In this example we wanted to know at which pressure the lattice parameter a of BiSbO4 (P-4m2) reached 3.628 Å, within 0.004 Å. We answered this with PBEsol calculations in Quantum ESPRESSO. We could only run calculations at 0, 5, 10 and 15 GPa, so we limited the search to these settings.

Our first run was at 0 GPa. It gave 3.661 Å.

At this point the value was too high. We knew that pressure usually shortens the lattice parameters, so we chose 5 GPa as the next setting, on the side that this pointed to. It gave 3.631 Å.

Since this was close enough to the target of 3.628 Å, no further runs were needed.